Finding the pressure that gives SiC (zinc blende) a chosen volume per atom

We want the pressure that brings the volume per atom of SiC (zinc blende) to 10.10 Å³. A deviation of up to 0.04 Å³ is accepted. The runs use SCAN, in VASP. The available settings are 0, 5, 10 and 20 GPa. No others can be run.

At 10 GPa, the starting point, the value is 9.88 Å³. The result so far is too low. Physics gives a guide here: pressure lowers the volume per atom. Following it, we choose 0 GPa and obtain 10.30 Å³.

From the last two runs, a linear estimate gives roughly 4.8 GPa. The closest setting we can use is 5 GPa. There the value is 10.08 Å³. The target is met, so the search finishes.

All of these runs are collected in the following table. They appear in the order they were carried out.

| pressure (GPa) | volume per atom (Å³) |
|---|---|
| 10 | 9.88 |
| 0 | 10.30 |
| 5 | 10.08 |